# Tuning the lattice parameter c of ZnHgTeSe (P3m1) by share of Te replaced by S

Target: a lattice parameter c of 7.08 Å ± 0.01 Å for ZnHgTeSe (P3m1). Parameter varied: share of Te replaced by S. Method: r2SCAN+D3(BJ), the unnamed code. The protocol allows calculations at 0, 33.3, 66.7 and 100 % and at no intermediate or further settings.

The first run is made at 66.7 % and gives 6.88 Å. The value falls short of the target, and one run does not show which way to go, so 33.3 % is tried next. It gives 6.97 Å.

The step went in the right direction but not far enough, so the next run is at 0 %, further on. It gives 7.08 Å. With this result inside the tolerance, the search is concluded.